Picking from single layers the crystal closest to a target electron affinity

Target: an electron affinity of 2.974 eV, give or take 0.100 eV. Candidates: 16 single layers. Method: LDA in GPAW, one crystal per run. Structure relaxation was done separately, with r2SCAN+rVV10. From earlier calculations, the band gap of each candidate is already known:

```
candidate   band gap (eV)
CdH2O2                2.2
SnTe                  0.8
Sb4Te3Se3             0.3
PbBr2                 2.6
BN                    4.5
PbO                   2.6
GeO                   2.0
TlI                   2.6
Sn2TeSe               0.9
GeSnSb4Te8            0.5
CdI2                  2.5
TlF                   3.4
AlGa2N3               2.7
HfSnO3                3.4
Ge2Bi2Se5             0.6
WTe2                  1.1
```

For single layers, earlier results point one way: a larger band gap mostly comes with a smaller electron affinity. The choice of candidate follows this.

Starting with Sb4Te3Se3, we get an electron affinity of 4.791 eV. Above target. Next is CdI2, with a larger band gap of 2.5 eV. Result: 3.877 eV. Too high, so we go to a larger band gap: TlF (3.4 eV), which gives 2.672 eV. Since that is too low, we pick a crystal with a smaller band gap, namely AlGa2N3 at 2.7 eV. It gives 2.956 eV. That settles it. This crystal is the one looked for.